### Adjusting share of Na replaced by Li to reach a set mean nearest-neighbour distance for NaH (rock salt)

This report covers a search for the share of Na replaced by Li that gives NaH (rock salt) a mean nearest-neighbour distance of 2.1226 Å within 0.0200 Å, based on PBEsol calculations in GPAW 26.7.0. No settings other than 0, 25, 50, 75 and 100 % can be run.

At 100 %, the first calculation yields 2.0016 Å. With 50 %, the next run gives 2.2245 Å. This follows from the first run, which used the outermost setting and returned a value that was too low, so only one side of the range was left to search.

By a linear estimate the target lies at about 73 %. The nearest setting, 75 %, is run next and gives 2.1284 Å. This is within tolerance of the target, and the search ends.